Here are 10 crystals of space group Fm-3m. We want one whose density comes to 8.0 g/cm³, within 0.3 g/cm³. Candidates are calculated one after another with revPBE in GPAW 26.7.0. Before any calculation, the mean atomic mass of every candidate is at hand:

\begin{tabular}{lr}
\hline
candidate & mean atomic mass (u) \\
\hline
SrCaSn2O6 & 46.1 \\
TaNb3 & 114.9 \\
LaPb2PO6 & 68.0 \\
Sr2TiPbO6 & 52.6 \\
BaSrTi2O6 & 41.7 \\
Rb2KFeF6 & 38.0 \\
Rb2KGaF6 & 39.4 \\
Ba2LaPO6 & 54.1 \\
TaW3 & 183.1 \\
Ba2TiPbO6 & 62.6 \\
\hline
\end{tabular}

For crystals of space group Fm-3m, the mean atomic mass and the density tend to rise together. Earlier results show that a higher mean atomic mass mostly means a higher density. The search follows that hint.

The first calculation is for Ba2LaPO6. It yields 6.2 g/cm³. The result is too low. The next pick is LaPb2PO6, with a higher mean atomic mass of 68.0 u. It returns 8.1 g/cm³. This crystal matches 8.0 g/cm³ closely enough. The search is over.